### The share of Cd replaced by Zn at which NaLaCd4P4 (P2/m) reaches a target density

I looked for the share of Cd replaced by Zn at which the density of NaLaCd4P4 (P2/m) reaches 5.117 g/cm³, within 0.030 g/cm³, by calculating it with PET-MAD-S 1.6 in UPET. Only 0, 25, 50, 75 and 100 % can be used as settings.

Starting at 0 %, I obtain 5.297 g/cm³. First run: an extreme setting, and the value is too high. There is nothing further out in that direction, so the search moves the other way. 25 % gives 5.118 g/cm³. This is within the tolerance of the target, so I stopped the search here.